# Finding a crystal with a wanted effective electron mass among crystals that contain yttrium

The question here is which of 11 crystals that contain yttrium has an effective electron mass of 0.295 mₑ, within 0.030 mₑ. The effective electron mass is calculated one candidate at a time with r2SCAN in VASP. The minimum direct gap of each candidate is already known from earlier calculations and is listed in the table below.

| candidate | minimum direct gap (eV) |
|---|---|
| YScIn2N4 (P4mm) | 1.074 |
| YScAl2N4 (P2/m) | 1.096 |
| Y4Zr3HfO14 (R-3m) | 3.482 |
| Y2O3 (P2_1/m) | 3.341 |
| YSc4InN6 (P2/m) | 0.923 |
| YCuS2 (P-4m2) | 1.942 |
| Na2YAgBr6 (Fm-3m) | 3.637 |
| YH2Cl (P6/mmm) | 1.632 |
| Y3Sc2InN6 (P-3m1) | 1.486 |
| Y2VPO8 (I-4m2) | 3.372 |
| LaY2AlO6 (Pmn2_1) | 4.449 |

Among crystals that contain yttrium, a larger minimum direct gap has mostly been found together with a larger effective electron mass in earlier results, so this helped decide which candidate to try next. The search starts with YScIn2N4, which gives 0.342 mₑ. The result lies above the target, so YSc4InN6 is tried next, as its minimum direct gap is smaller (0.923 eV). It gives 0.314 mₑ. Since this lies within the tolerance, this crystal is the one being searched for.